In4P3Cl3 (P-1) and the biaxial strain in the (001) plane needed for a target density

At which biaxial strain in the (001) plane does the density of In4P3Cl3 (P-1) reach 4.242 g/cm³, within 0.010 g/cm³? Calculations with optB88-vdW in CP2K answer this. We can compute the crystal only at -2, -1, 0, +1 and +2 %.

We start at -2 % and obtain 4.374 g/cm³. The value so far is too high. Since stretching a crystal usually lowers its density, the next run moves to -1 %, which gives 4.303 g/cm³. Fitting a straight line to the last two runs, we expect the target at about -0.1 %. The run at 0 %, the nearest setting, returns 4.245 g/cm³. That meets the target of 4.242 g/cm³ within the tolerance, so no further runs are needed.

The table that follows brings the runs together in the order in which we performed them.

<table>
<tr><th>strain (%)</th><th>density (g/cm³)</th></tr>
<tr><td>-2</td><td>4.374</td></tr>
<tr><td>-1</td><td>4.303</td></tr>
<tr><td>0</td><td>4.245</td></tr>
</table>